WSiC2 (P6_3mc): finding the biaxial strain in the (10-10) plane that gives the wanted mean nearest-neighbour distance

At what biaxial strain in the (10-10) plane does the mean nearest-neighbour distance of WSiC2 (P6_3mc) reach 1.9438 Å, within 0.0020 Å? We answer this with PBE calculations in VASP. The calculations can be done at -3.6, -2.4, -1.2 and 0 %. No other settings are available.

The first run, at -3.6 %, gives 1.9010 Å. The last value was too low. Since stretching a crystal usually moves its atoms apart, the right move is toward -1.2 %. The result there is 1.9278 Å. A straight line through the last two points meets the target at roughly +0.2 %. So we try 0 % next. The result is 1.9430 Å. This is close enough to the target of 1.9438 Å, and we stop after three runs.